The question is which of 8 point defects in crystals that contain hydrogen has a substitution energy of 2.7 eV, within 0.1 eV. The substitution energy is calculated with PET-OMat-S in UPET 0.3.1, one candidate at a time. Previous calculations have already provided the change in volume per atom of all candidates, as shown here:

| candidate | crystal structure | defect | change in volume (%) |
|---|---|---|---|
| CdSiH6 | R-3 | Ga-doped, cell of 32 atoms | 1.86 |
| LiH | R-3m | Zn-doped, −2.4% biaxial strain in the (111) plane, cell of 32 atoms | −0.02 |
| Ba2NaLiH6 | Fm-3m | Cd-doped, cell of 40 atoms | 0.08 |
| NaZnH3 | cubic perovskite | Cd-doped, cell of 40 atoms | 1.37 |
| NaLiGaH2 | I4mm | Zn-doped, cell of 25 atoms | −0.94 |
| CrH2 | fluorite | Sn-doped, cell of 24 atoms | 14.03 |
| KCuH3 | I4/mcm | Y-doped, cell of 40 atoms | −4.24 |
| HfTiH4 | R-3m | V-doped, cell of 24 atoms | −1.50 |

Among point defects in crystals that contain hydrogen, a larger change in volume per atom has mostly gone together with a higher substitution energy in earlier results, and we can use that to pick candidates. I started with Zn-doped NaLiGaH2, which gives 0.2 eV. Too low. A larger change in volume per atom should help, so Ga-doped CdSiH6 is next, with a change in volume per atom of 1.86 %, and it gives 1.1 eV. That is too low, so the next candidate should have a larger change in volume per atom: Sn-doped CrH2, with 14.03 %. It gives 2.8 eV. So this crystal is the one, found after three runs.